**A search of crystals that contain mercury for a target density**

We wish to identify which of 14 crystals that contain mercury comes within 0.200 g/cm³ of a density of 14.295 g/cm³. Each candidate is calculated separately in VASP with PBEsol.

The following table lists the known mean atomic mass of each crystal.

```
candidate,structure,mean atomic mass (u)
ZnHgSnSe2S2,C2,86.68
MgIn4HgS8,F-43m,67.19
Hg5TeSeS3,R3m,130.57
CdHg3SeS3,Amm2,111.17
EuCdHgPd,F-43m,142.84
NaHgSb,P6_3/mmc,115.11
Hg2SnTeSe2,Imm2,134.24
BeHgS2,P-4m2,68.43
CaHgSeO,P3m1,83.91
Ba2MgHgO4,P4/mmm,70.44
MgHg2Se2S,P3m1,102.58
CuHg3,P6_3/mmc,166.33
Hg4TeSe2S,P3m1,140.00
MgHg2S3,Pmn2_1,86.94
```

Earlier results for crystals that contain mercury show that those with a higher mean atomic mass mostly have a higher density. We use this trend to guide our choice.

1. For the first run we choose BeHgS2, and obtain 5.943 g/cm³.
2. Since the value is too low, the next candidate should have a higher mean atomic mass. We take CuHg3 (166.33 u) and find 14.367 g/cm³.

With this result we have found the crystal we were looking for, and no further candidates need to be examined.